The task is to find which of 10 crystals that contain titanium has a mean nearest-neighbour distance of 2.09 Å, within 0.02 Å. The mean nearest-neighbour distance is calculated for one candidate at a time, with MACE-MPA-0+D3(BJ) in MACE 0.3.16. Each candidate's mean atomic mass is given in the following table.

```
candidate	structure	mean atomic mass (u)
BaTiO3	P4mm	47
TiSnO4	I4_1md	38
TiVP4O14	P1	22
ZrTiSe4	P2_1/m	76
KScTi2O6	I-42m	28
Ca2TiSnO6	R3	34
TiBr2F2	Cmmm	49
PbTiO3	I4/mcm	61
Na4TiZn2SnSe6S2	Cm	58
SrTiO3	P6_3/mmc	37
```

The candidates are crystals that contain titanium. For such crystals that contain titanium, earlier results link a higher mean atomic mass with a larger mean nearest-neighbour distance in most cases. The choice relies on this link.

1. A first calculation for Na4TiZn2SnSe6S2 gives 2.50 Å.
2. The result is above the target. So a crystal with a lower mean atomic mass comes next: Ca2TiSnO6, at 34 u. It yields 2.05 Å.
3. Linear estimate: the target lies at a mean atomic mass of about 36 u. Among those left, SrTiO3 is closest, with 37 u. It gives 2.09 Å.

The match is found. The search ends here, after three runs.